At which pressure does BaLiLaTeO6 (F-43m) attain a mean nearest-neighbour distance of 2.093 Å, within 0.005 Å? PBE calculations in VASP 6.6.1 address this. The accessible settings are limited to 0, 4, 8 and 16 GPa.

Starting from 0 GPa, the result is 2.139 Å. The value so far is too high. Since pressure usually brings the atoms closer together, the next run uses 4 GPa and gives 2.122 Å. From a straight line through the two latest results, the target lies near 10.8 GPa. We use 8 GPa, the closest setting, and obtain 2.108 Å. Next comes 16 GPa, the setting closest to the linear estimate of about 12.3 GPa. It gives 2.083 Å. For the target of 2.093 Å, the two neighbouring settings 8 GPa and 16 GPa give results on either side, both outside the tolerance. Closest among them is 16 GPa, with 2.083 Å. Drawing a straight line between the two results gives about 12.8 GPa.